Which of 12 crystals that contain bismuth has a longitudinal speed of sound of 2.7 km/s, within 0.1 km/s? To answer this, PET-OMAD-S calculations in UPET 0.3.1 were run for one candidate at a time. The table below records the mean nearest-neighbour distance of each candidate, taken from earlier calculations.

| candidate | mean nearest-neighbour distance (Å) |
|---|---|
| Li2In4Bi2SeS3 (C2) | 2.5409 |
| BaAgBi (P6_3/mmc) | 3.1117 |
| Mg2Ag2BiSb (P-4m2) | 2.8269 |
| Bi4Se3 (R-3m) | 2.9537 |
| Sr3BiN (Pm-3m) | 2.7990 |
| GaBi (wurtzite) | 2.7371 |
| Cu3Au3Sn5Bi (P3m1) | 2.6770 |
| AlGa3Bi2As2 (Cmm2) | 2.5532 |
| PtBi2 (Pa-3) | 2.7759 |
| Al4BiP3 (Amm2) | 2.4125 |
| LiIn2BiS2 (I-4m2) | 2.5345 |
| MgNiBi (half-Heusler) | 2.6762 |

For crystals that contain bismuth, earlier results indicated that the longitudinal speed of sound was mostly lower when the mean nearest-neighbour distance was larger. Candidates were picked on that basis.

The search began with MgNiBi, which gave 3.9 km/s.

Above target, so the search moved to a larger mean nearest-neighbour distance: Bi4Se3 (2.9537 Å) gave 2.7 km/s.

This was the crystal sought, and the search for 2.7 km/s ended after two runs.